This entry determines, by PBEsol calculations in Quantum ESPRESSO 7.5, the biaxial strain in the (0001) plane at which ZrSiC2 (P3m1) attains an elastic constant C11 of 310.83 GPa within 3.00 GPa. Calculations can be done at -4.5, -3, -1.5 and 0 % and at no other settings.

At 0 % the result is 272.40 GPa.

The first run used a setting at one end of the available range, and its result was too low. Only the settings on one side of it are left, so I run −3 % next. It gives 310.50 GPa.

The result falls inside the tolerance, and I stop the search at this point.